# Finding a crystal with the wanted transverse speed of sound among crystals of space group P4/mmm that contain ruthenium

To find which of 11 crystals of space group P4/mmm that contain ruthenium had a transverse speed of sound of 2.45 km/s (tolerance 0.06 km/s), I calculated the transverse speed of sound candidate by candidate using MACE 0.3.16 with MACE-MPA-0.

The table below lists the volume per atom of each candidate, taken from earlier calculations.

| candidate | volume per atom (Å³) |
|---|---|
| Co2NiRuSi8 | 13.6 |
| RbRu2BiO6 | 12.8 |
| Co2PtRuSi8 | 14.2 |
| CoRu7 | 13.6 |
| Ti2FeRu | 13.8 |
| Ca2TiRuO6 | 12.0 |
| Ba3ZrRu2O9 | 14.1 |
| Co2PdRuSi8 | 14.2 |
| ZrNbRu2 | 16.9 |
| Al2CuRu | 13.4 |
| NbRu | 16.0 |

I relied on a trend seen in earlier results for crystals of space group P4/mmm that contain ruthenium: a larger volume per atom mostly came with a lower transverse speed of sound.

The first candidate was ZrNbRu2, and its transverse speed of sound came out as 1.98 km/s. The result was below the target, so the next candidate needed a smaller volume per atom. I chose NbRu (16.0 Å³), which gave 2.41 km/s. That matched the target of 2.45 km/s within the tolerance, which made this crystal the answer.